Using VASP with r2SCAN, the mean nearest-neighbour distance is calculated for one candidate at a time, to find which of 13 crystals of space group P-42m has a value of 2.502 Å, within 0.020 Å. The table below lists the known mean atomic mass for each of the candidates.

```
candidate    mean atomic mass (u)
Zn4TeSe2S                   72.39
AlGa2InP4                   50.64
Cd4TeSe2S                   95.91
Ga4SbAs2P                   72.68
HfSn3O8                     55.22
Al4SbAsN2                   41.58
SiGe5Sn2                    78.58
ZrHf3Se8                   104.87
ZrHf2MoO8                   56.01
Cd4Te2SeS                  101.98
Y2GaInN4                    52.30
AlGaIn2P4                   56.28
BaCa3Zr4O12                 40.72
```

Among crystals of space group P-42m, a higher mean atomic mass has mostly been found together with a larger mean nearest-neighbour distance in earlier results, so this helped decide which candidate to try next. The first candidate is Y2GaInN4, and its mean nearest-neighbour distance comes out as 2.095 Å. This is too low, so the next candidate has a higher mean atomic mass: Cd4Te2SeS, with 101.98 u. It gives 2.658 Å. This is too high, so the next candidate has a lower mean atomic mass: SiGe5Sn2, with 78.58 u. It gives 2.495 Å. This matches the target of 2.502 Å within the tolerance, so the search among the crystals ends here.